Tuning ScAl2InN4 (I-4) to a target volume per atom by way of the biaxial strain in the (001) plane

The question is at which biaxial strain in the (001) plane the volume per atom of ScAl2InN4 (I-4) comes to 12.187 Å³, within 0.010 Å³. It is settled by PET-OMAD-S calculations run in UPET 0.3.1. We can run at -3, -2, -1 and 0 %, nothing in between.

At 0 % the result is 12.471 Å³. Stretching a crystal usually gives it more volume. With the current value too high, that points to −1 %, which gives 12.385 Å³. A straight line through the last two runs reaches the target at about −3.3 %. The nearest available setting is −3 %, which gives 12.183 Å³. The search ends with this run, as the result lies within the tolerance.